### Finding the strain along [100] under uniaxial stress that gives MoSi2 (I4/mmm) its wanted volume per atom

We ask at which strain along [100] under uniaxial stress the volume per atom of MoSi2 (I4/mmm) reaches 13.441 Å³, within 0.009 Å³, and answer this with calculations using PBE+D2 in Quantum ESPRESSO 7.5. We restrict the runs to 0, +0.75, +1.5 and +2.25 %, and no intermediate settings are computed.

The search starts at 0 %, where the result is 13.251 Å³. The current result is too low, and stretching a crystal usually gives it more volume. The next run therefore uses +0.75 % and yields 13.314 Å³. A linear estimate places the target at about +2.26 %. Taking the nearest available setting, +2.25 %, we obtain 13.440 Å³. At +2.25 % the calculation yields 13.440 Å³, close enough to 13.441 Å³, so three runs suffice.